The question here is what share of Sc replaced by In brings the mean nearest-neighbour distance of ScN (zinc blende) to 2.083 Å, to within 0.002 Å. Calculations with LDA in SIESTA 5.4.2 answer it. The runs are limited to the following settings: 0, 25, 50, 75 and 100 %.

Starting point 50 %, result 2.096 Å.

The value is above the target, but one run says nothing about the slope. A second run at 75 % gives 2.105 Å.

A straight line through the last two runs reaches the target at about 14 %. The nearest available setting is 25 %, which gives 2.087 Å.

Right direction, not far enough yet. Going on to 0 % gives 2.082 Å.

This one is inside the tolerance, and the search ends with four runs.